This part concerns CuBr (zinc blende). Using PBEsol calculations in SIESTA 5.4.2, I search for the share of Br replaced by I at which its mean nearest-neighbour distance is 2.61 Å, give or take 0.01 Å. My runs are restricted to 0, 25, 50, 75 and 100 %.

I started at 50 %, which gives 2.50 Å.

The result lies below the target. To find out which way to go, I added a run at 0 %, with a result of 2.44 Å.

Since the result moved away from the target, I reversed direction to 100 %. There the value is 2.61 Å.

This result lies within the tolerance, and I ended the search at this point.